The task is to find the pressure at which CrReO6 (P4/mmm) has a mean nearest-neighbour distance of 1.8285 Å, give or take 0.0010 Å. We use PET-MAD-S 1.6 in UPET and try one setting after another. Only 0, 2.5, 5 and 10 GPa are available as settings for the runs, and any answer must be chosen from among them.

A first run at 0 GPa gives us 1.8340 Å. Because the current value is too high, we need to push it the other way. Here a basic physical fact helps: pressure usually brings the atoms closer together. Following it, we choose 2.5 GPa and obtain 1.8284 Å.

The result lies within the tolerance, which means the search is finished. Reaching 1.8285 Å took two runs. Interpolating between the calculated points, we estimate that the value would be exactly 1.8285 Å at roughly 2.46 GPa.